# Tuning the lattice parameter a of Sr5Al9 (R-3m) by share of Sr replaced by Ba

This memo reports a search for the share of Sr replaced by Ba at which Sr5Al9 (R-3m) has a lattice parameter a of 6.013 Å, to within 0.010 Å. All runs use PET-MAD-S 1.6 in UPET. Only the following settings can be checked: 0, 20, 60, 80 and 100 %.

First, at 100 %: 6.055 Å.

Run one was made at the end of the range and returned too high a value. That leaves settings on one side only. 80 % comes next and gives 6.017 Å.

That is within tolerance of the target, so the search stops here.